**Locating the share of In replaced by Al at which In2SbAs (P-4m2) attains a given density**

Using LDA in VASP 6.6.1, we determined the share of In replaced by Al required for the density of In2SbAs (P-4m2) to equal 5.85 g/cm³ within 0.09 g/cm³. Runs are available at 0, 25, 50, 75 and 100 % and at no other settings.

An initial calculation at 100 % returned 4.08 g/cm³. An extreme setting was used for the first run, and its value fell short of the target. The remaining candidates therefore all lay to one side of it. Moving to 75 % gave 4.59 g/cm³. As the shift was in the right sense but too small, the search continued to 50 %, where the value was 5.05 g/cm³. The last two results, joined by a straight line, point to about 7 %. A calculation at the nearest available setting, 0 %, gave 5.80 g/cm³. The result is within the tolerance, and no further runs were needed. In total the search took four runs.